Looking through crystals that contain ruthenium for a given density of states near the Fermi level

Which of these 13 crystals that contain ruthenium has a density of states near the Fermi level of 0.40 states/eV per atom, within 0.03 states/eV per atom? We find out by running SCAN in VASP on one candidate at a time. Before these calculations, we relax the crystal structures with a different method, PBE. For each candidate, the mean atomic mass is already known. Here it is:

```
candidate           mean atomic mass (u)
RuBiO3 (R3c)                       71.61
Fe2NiRu (P4/mmm)                   67.86
Al4NiRu (R-3m)                     44.62
BaRu2PbO6 (Imm2)                   64.27
CrRu6Mo (Pmm2)                     94.30
Sr2ZrRuO6 (I4/m)                   46.35
TiNiRuSi2 (I-4m2)                  52.76
BaSrRu2O6 (Imm2)                   52.31
AlRuBi2O6 (P4/mmm)                 64.20
PdPtRu2Si2 (P-6m2)                 93.30
NbRuO4 (Cmmm)                      43.00
IrRuSi4 (R-3m)                     67.61
Ta2Ru2CN3 (P3m1)                   77.26
```

If we look at earlier results for crystals that contain ruthenium, a higher mean atomic mass mostly comes with a higher density of states near the Fermi level. We choose the next candidate with that in mind. Our first calculation, for NbRuO4, gives a density of states near the Fermi level of 0.34 states/eV per atom. That lands too low. We choose Sr2ZrRuO6, which has a higher mean atomic mass of 46.35 u, and get 0.74 states/eV per atom. Fitting a straight line to the last two results, we land at a mean atomic mass of roughly 43.50 u. Among those left, Al4NiRu is closest with 44.62 u, and it gives 0.53 states/eV per atom. Look at what the three runs give us. Together with the search rule, they say the crystal we want has a mean atomic mass between 43.00 u and 44.62 u, with 0.40 states/eV per atom as the aim. No candidate we have not tried yet lands in that range, so the search stops here. The nearest value belongs to NbRuO4, at 0.34 states/eV per atom.